**Dependence of the density of W5Mo2 (I4/mmm) on biaxial strain in the (001) plane**

The question is which biaxial strain in the (001) plane brings the density of W5Mo2 (I4/mmm) to 16.311 g/cm³, within 0.040 g/cm³. It is answered by PET-MAD-S 1.6 calculations carried out with UPET 0.3.1. Runs are available at -1.2, 0, +1.2 and +2.4 % and at no intermediate or further settings.

Starting at 0 %, the calculated value is 16.562 g/cm³. The result so far is too high. Since stretching a crystal usually lowers its density, the next run used +2.4 %, which gave 16.100 g/cm³.

From the last two runs, a linear estimate gives roughly +1.3 %. The next run is therefore at +1.2 %, the nearest possible setting, and gives 16.328 g/cm³. The result is within the tolerance, which ends the search. In total, three runs were needed.

For reference, the runs described above are collected in the table below in the order in which they were made.

| strain (%) | density (g/cm³) |
|---|---|
| 0 | 16.562 |
| 2.4 | 16.100 |
| 1.2 | 16.328 |